We search 16 crystals of space group P3m1 that contain nitrogen for a minimum direct gap of 5.39 eV, within 0.10 eV. One candidate is calculated at a time, with PBE0@PBE in GPAW. Structure relaxation was done with PBE prior to the calculations listed here. For all candidates, the mean atomic mass is known in advance:

```
candidate   mean atomic mass (u)
Al3Ga2BN6                  26.27
Al7GaN8                    23.17
AlGa2N3                    34.74
Al2GaInN4                  36.82
YAlGa4N6                   39.90
GaInN2                     53.14
Ga2InN3                    49.38
Al2Ga3InN6                 38.50
AlInB2N4                   27.43
MgSiN2                     20.10
YAl2InN4                   39.21
YGaN2                      46.66
GaBPN                      31.38
AlGaB2N4                   21.79
Al2GaBN4                   23.82
ZnSiN2                     30.37
```

In earlier results for crystals of space group P3m1 that contain nitrogen, the mean atomic mass and the minimum direct gap mostly move in opposite directions. A higher mean atomic mass points to a smaller minimum direct gap. This guides the search.

The search begins with YAl2InN4, which gives 3.13 eV. This is too low. So a crystal with a lower mean atomic mass is next: AlGaB2N4, with 21.79 u. It gives 5.79 eV. Linear estimate: a mean atomic mass of about 24.41 u. Nearest remaining candidate: Al2GaBN4 (23.82 u). Result: 5.31 eV. This crystal is the match. The search took three runs.